Finding the biaxial strain in the (001) plane at which Li6Hf2O7 (C2/c) reaches a target band gap

The band gap of Li6Hf2O7 (C2/c) depends on the biaxial strain in the (001) plane. Using HSE06@PBE in GPAW, we search for the setting that brings it to 5.839 eV, within 0.007 eV. The geometries entering these calculations come from an earlier relaxation with PBE. Runs are available at -3, -1.5, 0, +1.5 and +3 % and at no other settings.

The first run, at -3 %, gives 5.967 eV. An initial value above the target, obtained at the limit of the range, left settings on only one side to try. Next was 0 %: 5.941 eV. The value moved toward the target without reaching it. Continuing in the same direction, +1.5 % gives 5.902 eV. From the last two runs, a linear estimate gives about +3.9 %. The next run is made at +3 %, the setting closest to it, with the result 5.835 eV. This agrees with the target of 5.839 eV within the tolerance, which concludes the search after four runs.

The following table records each of the preceding runs, arranged in the order in which they were made.

| strain (%) | band gap (eV) |
|---|---|
| -3 | 5.967 |
| 0 | 5.941 |
| 1.5 | 5.902 |
| 3 | 5.835 |